Selection of films with (110) faces by electron affinity

The question was which of 8 films with (110) faces had an electron affinity of 4.98 eV, within 0.10 eV. It was answered by PBE calculations in Quantum ESPRESSO, one candidate after another.

Earlier calculations had already given the band gap for every candidate, as shown in the following table.

<table>
<tr><th>candidate</th><th>crystal structure</th><th>film</th><th>band gap (eV)</th></tr>
<tr><td>SiGeO4(110)</td><td>C222_1</td><td>5.1 Å</td><td>4.22</td></tr>
<tr><td>Li2Te(110)</td><td>antifluorite</td><td>11.5 Å</td><td>2.61</td></tr>
<tr><td>AlCuS2(110)</td><td>I-42d</td><td>5.7 Å</td><td>1.13</td></tr>
<tr><td>Ba2CaMoO6(110)</td><td>Fm-3m</td><td>9.0 Å</td><td>1.94</td></tr>
<tr><td>MgO(110)</td><td>rock salt</td><td>10.5 Å</td><td>2.05</td></tr>
<tr><td>HgSe(110)</td><td>zinc blende</td><td>11.1 Å</td><td>0.29</td></tr>
<tr><td>MgZnTe2(110)</td><td>Pmc2_1</td><td>7.8 Å</td><td>2.11</td></tr>
<tr><td>Ga3B2N5(110)</td><td>–</td><td>8 Å, B at the surface</td><td>1.01</td></tr>
</table>

Candidates were chosen using a trend seen in earlier results for films with (110) faces, where a larger band gap mostly came with a smaller electron affinity.

1. The first calculation, for MgO(110), gave an electron affinity of 2.60 eV.
2. This was too low, so a crystal with a smaller band gap came next: Ga3B2N5(110), with a band gap of 1.01 eV. It gave 5.03 eV.

This crystal satisfied the target within the tolerance, and no further candidates were checked.